Among 8 crystals that contain fluorine, a crystal with a minimum direct gap of 3.908 eV ± 0.100 eV is sought. Candidates are calculated one after another using ABINIT at the LDA level. All structures were relaxed beforehand with PBE, and these geometries were kept for the present calculations.

The candidates and their previously known mean atomic masses are as follows.

| candidate | structure | mean atomic mass (u) |
|---|---|---|
| K4LiAlF8 | C2/m | 24.45 |
| CsPbF3 | cubic perovskite | 79.42 |
| CsPbF3 | Amm2 | 79.42 |
| Ca3MgF8 | Cmmm | 24.71 |
| K4LiGaF8 | C2/m | 27.50 |
| CdF2 | fluorite | 50.14 |
| K4LiInF8 | C2/m | 30.72 |
| CsPbF3 | I4/mcm | 79.42 |

Earlier results for crystals that contain fluorine show that those with a higher mean atomic mass mostly have a smaller minimum direct gap. This is used to guide the choice of candidates.

Starting with Ca3MgF8, a value of 6.225 eV was obtained. As the last result is too high, CsPbF3 (cubic perovskite), with a higher mean atomic mass (79.42 u), was calculated next and gave 2.815 eV. As the last result is too low, K4LiInF8, with a lower mean atomic mass (30.72 u), was calculated next and gave 3.938 eV. The result lies within the tolerance, and the crystal is taken as the one that was looked for.